Here the biaxial strain in the (001) plane is varied until the density of La2LuYO6 (P2_1/c) lies within 0.010 g/cm³ of 6.878 g/cm³. Every run uses PBE and the program VASP. Only the settings 0, +1, +2 and +3 % can be computed. Intermediate values are not available.

A first calculation at 0 % yields 7.023 g/cm³. As the current value is too high and stretching a crystal usually lowers its density, the search moves to +2 %. This gives 6.883 g/cm³. This lies within the tolerance, so we are finished after two runs.